# Finding the pressure that gives RuMoTe2Se2 (P2/m) a target lattice parameter a

The task is to find the pressure at which RuMoTe2Se2 (P2/m) has a lattice parameter a of 5.5467 Å, within 0.0030 Å. Calculations with PBE in VASP 6.6.1 provide the answer. Only the settings 0, 1, 2 and 4 GPa are available for runs.

The first run, at 4 GPa, gives 5.5084 Å. The current value is too low. From physics we know that pressure usually shortens the lattice parameters, so 1 GPa is the sensible next choice. It yields 5.5458 Å. This lies within the tolerance, so the search stops.